Matching a wanted defect formation energy within copper vacancies in crystals that contain tin

We search 10 copper vacancies in crystals that contain tin for a defect formation energy of 0.433 eV, allowing 0.030 eV. The defect formation energy of each candidate is computed separately with PET-OMat-S in UPET 0.3.1. Earlier calculations give the maximum shift of a host atom of each candidate:

| candidate | crystal structure | defect | max. shift of a host atom (Å) |
|---|---|---|---|
| Cu2ZnSnS4 | I-4 | Cu vacancy (site 2 of 2), cell of 31 atoms | 0.090 |
| Cu3Sn | P6_3/mmc | Cu vacancy, cell of 23 atoms | 0.100 |
| NiCuAgSn | P2_1/m | Cu vacancy, cell of 31 atoms | 0.180 |
| MgCuSn | half-Heusler | Cu vacancy, cell of 23 atoms | 0.163 |
| CdCu2SnTe4 | I-42m | Cu vacancy, cell of 31 atoms | 0.142 |
| NiCu5Sn2 | Pmm2 | Cu vacancy (site 2 of 3), cell of 31 atoms | 0.106 |
| Cu5AgSn2 | Pmm2 | Cu vacancy (site 3 of 3), cell of 31 atoms | 0.329 |
| Cu2AuPd6Sn3 | Pmmm | Cu vacancy, cell of 23 atoms | 0.114 |
| CuSn | NiAs type | Cu vacancy, cell of 31 atoms | 0.054 |
| MgCu4Sn | F-43m | Cu vacancy, cell of 23 atoms | 0.058 |

In earlier results for copper vacancies in crystals that contain tin, the maximum shift of a host atom and the defect formation energy mostly moved in opposite directions, with a larger maximum shift of a host atom matching a lower defect formation energy. This informs which candidate comes next. The first result, for the Cu vacancy in CuSn, is 0.499 eV. Too high. The next choice is the Cu vacancy in MgCu4Sn, whose maximum shift of a host atom of 0.058 Å is larger, and its result is 0.939 eV. Against the rule of thumb, the Cu vacancy in MgCu4Sn took the value further from the target. The maximum shift of a host atom alone does not decide the outcome, and we go on. To bring the value down, the next candidate has a larger maximum shift of a host atom. This is the Cu vacancy in NiCuAgSn at 0.180 Å, giving 0.031 eV. Linear estimate from the last two results: a maximum shift of a host atom of about 0.126 Å. The nearest remaining candidate, the Cu vacancy in Cu2AuPd6Sn3 at 0.114 Å, gives 0.387 eV. A straight line through the last two results puts the target at a maximum shift of a host atom of about 0.105 Å. Of the remaining candidates, the Cu vacancy in NiCu5Sn2 comes nearest (0.106 Å), and it gives 0.426 eV. This crystal falls within the tolerance and is therefore the match. The search took five runs.